## Finding a crystal among crystals of space group P3m1 that has the wanted Fermi velocity

Question: which of 10 crystals of space group P3m1 reaches a Fermi velocity of 6.60 ×10⁵ m/s, to within 0.20 ×10⁵ m/s? Candidates are run one after another with PBEsol in FLEUR. These calculations start from structures that were relaxed with PBE beforehand. The candidates and their known values of mean atomic mass are listed below.

| candidate | mean atomic mass (u) |
|---|---|
| CuPd2Sn | 99 |
| NiAuSnBi | 146 |
| Mn2TeSe | 79 |
| TiVC | 37 |
| PdPtSbAs | 125 |
| CuAg2Sn | 99 |
| GaBBi2 | 125 |
| TaNbN2 | 75 |
| TaWC | 126 |
| NbVC | 52 |

In earlier results for crystals of space group P3m1, the ones with a higher mean atomic mass have mostly had a higher Fermi velocity too. We use this to pick the next candidate.

We start with CuPd2Sn, which gives 5.38 ×10⁵ m/s.

The result is below the target, so the next candidate should have a higher mean atomic mass. PdPtSbAs, with 125 u, comes out at 6.08 ×10⁵ m/s.

Going by a linear estimate through the last two results, the target needs a mean atomic mass of about 144 u. Next is NiAuSnBi, closest at 146 u, which gives 7.00 ×10⁵ m/s.

A straight line through the last two results puts the target at a mean atomic mass of about 137 u. Of the crystals left, TaWC comes nearest (126 u) and gives 6.59 ×10⁵ m/s.

TaWC meets the target with 6.59 ×10⁵ m/s, after four runs.